**Volume per atom of SrO (rock salt) as a function of share of Sr replaced by Pb**

Search over share of Sr replaced by Pb for SrO (rock salt). Target volume per atom: 17.06 Å³ ± 0.03 Å³. Method PBEsol, program unnamed. The grid of settings is fixed at 0, 25, 50, 75 and 100 %, so every run has to use one of these.

At 25 % the result is 16.91 Å³. Too low, and the direction is not yet known. Second run at 50 %: 17.06 Å³. Close enough to the target of 17.06 Å³. Search finished.